Calculations with PBEsol+D3(BJ) in VASP 6.6.1 are used to find the biaxial strain in the (0001) plane at which the band gap of SrAlSiH (P3m1) equals 0.483 eV to within 0.008 eV. No settings other than -2.25, -1.5, -0.75 and 0 % can be run.

Starting at 0 %, the result is 0.322 eV. Setting −1.5 % was chosen next. The first run, at the end of the available range, had given a value below the target, which leaves only settings on one side. The run with −1.5 % gives 0.424 eV. Fitting a straight line to the last two results puts the target near −2.37 %. A run at −2.25 %, the nearest available setting, yields 0.482 eV. That meets the target of 0.483 eV within the set tolerance, so no further runs are needed.

The following table records each of the runs above in the sequence in which they were made.

```json
[
  {"strain (%)": 0, "band gap (eV)": 0.322},
  {"strain (%)": -1.5, "band gap (eV)": 0.424},
  {"strain (%)": -2.25, "band gap (eV)": 0.482}
]
```